**Finding the pressure at which TiSnC2 (R-3m) reaches a given lattice parameter a**

We want to find the pressure that brings the lattice parameter a of TiSnC2 (R-3m) to 3.2099 Å, with a tolerance of 0.0010 Å, using PBEsol calculations in Quantum ESPRESSO. Only the settings 0, 1.5, 3 and 6 GPa are open to calculation, so the search proceeds over this list alone.

We begin at 0 GPa and obtain 3.2167 Å. So far the value is too high. Since pressure usually shortens the lattice parameters, the next setting should lie on the side that corrects this, and we therefore try 1.5 GPa, which gives 3.2093 Å. This falls within the tolerance, and with it the search ends after two runs in all. To hit 3.2099 Å exactly, interpolation between the runs suggests a setting of about 1.38 GPa.